**Screening crystals that contain silicon for a target mean nearest-neighbour distance**

Among 12 crystals that contain silicon, I looked for one with a mean nearest-neighbour distance of 2.8849 Å within 0.0500 Å, calculating the mean nearest-neighbour distance with PBEsol in VASP for one candidate at a time. The table below gives the known mean atomic mass of every candidate.

\begin{tabular}{lrr}
\hline
candidate & structure & mean atomic mass (u) \\
\hline
CoNi4Pt2RuSi8 & Cm & 63.1 \\
Ga2Si2O7 & C2/m & 28.0 \\
Co2NiRuSi8 & R3m & 41.9 \\
SiPbBi2 & P3m1 & 163.3 \\
Si3Bi4O12 & I-43d & 58.5 \\
PdIrSi2 & P2\_1/m & 88.7 \\
CaZn2Si2 & P4/nmm & 45.4 \\
SiGeO4 & Pmma & 27.5 \\
SiSnPb2O6 & R-3 & 65.7 \\
Ti2TaVSi4Ge4 & C222 & 60.9 \\
Si3Sn & P1 & 50.7 \\
Ni3PdSi4 & Pm & 49.4 \\
\hline
\end{tabular}

For crystals that contain silicon, previous results indicate that the mean nearest-neighbour distance is mostly larger when the mean atomic mass is higher. This guided my selection. I started the search with Si3Bi4O12, whose mean nearest-neighbour distance came out as 1.7574 Å. Since the result is below the target, the next candidate was SiPbBi2, with a higher mean atomic mass of 163.3 u. This gave 2.9614 Å. With the result too high, I selected PdIrSi2, which has a lower mean atomic mass of 88.7 u. It yielded 2.4108 Å. The search did not yield a crystal with the target value of 2.8849 Å. From the trend in my results and the rule I followed, the mean atomic mass of such a crystal should lie between 88.7 u and 163.3 u, but no candidate that I have not yet computed falls there. The closest was SiPbBi2, with 2.9614 Å.